I looked for the biaxial strain in the (100) plane at which the density of Ni2PtIrSi4 (Pm) reaches 9.583 g/cm³, within 0.030 g/cm³, by calculating it with MACE-MPA-0 in MACE. Only -2.4, -1.2, 0, +1.2 and +2.4 % can be used as settings.

Starting at 0 %, I obtain 9.443 g/cm³. I found the value to be too low. As stretching a crystal usually lowers its density, the next setting to try was −1.2 %, and it gave 9.575 g/cm³. That is close enough to the target of 9.583 g/cm³, and no further runs were needed.